At which biaxial strain in the (0001) plane does the density of BaGeF6 (R-3m) reach 4.68 g/cm³, within 0.01 g/cm³? We answer this with a series of TPSS calculations in VASP. Only the settings 0, +0.8, +1.6 and +2.4 % were available for the calculations, and any answer must be drawn from them.

The search opens with a run at 0 %, which gives 4.74 g/cm³. The value so far was too high. Because stretching a crystal usually lowers its density, the next run used +0.8 %, which gave 4.68 g/cm³. The result falls within the tolerance, which ends the search after two runs.